# Finding the pressure at which NbVS4 (Cmmm) reaches a wanted lattice parameter b

We look for the pressure at which NbVS4 (Cmmm) has a lattice parameter b of 8.234 Å (to within 0.008 Å), using PBEsol in Quantum ESPRESSO. Runs can be performed at 0, 2, 4 and 8 GPa, but not at any intermediate setting.

A first run at 0 GPa gives 8.277 Å. Given that pressure usually shortens the lattice parameters, we step from a result that is too high to 2 GPa. There we find 8.233 Å. This is within the tolerance, so the search ends here after two runs.